Which share of S replaced by Se gives P2S3 (P2_1/c) a band gap of 4.01 eV, within 0.02 eV? We address this with PBE0-1/3 calculations in VASP. Structural relaxation preceded these calculations and used HSE06+D3. Calculations are available only at 0, 16.7, 50, 91.7 and 100 %.

The initial setting is 100 %. It yields 3.96 eV. The opening run, at an extreme setting, returns too low a value. This leaves settings on one side only. With 50 %, the result is 4.27 eV. We draw a straight line through the last two results. It reaches the target at about 91.9 %. At 91.7 %, the nearest option, we obtain 4.02 eV. The search is complete after three runs, as this result lies within the tolerance.

The full sequence of runs is summarized below.

```
share replaced (%)  band gap (eV)
100                          3.96
50                           4.27
91.7                         4.02
```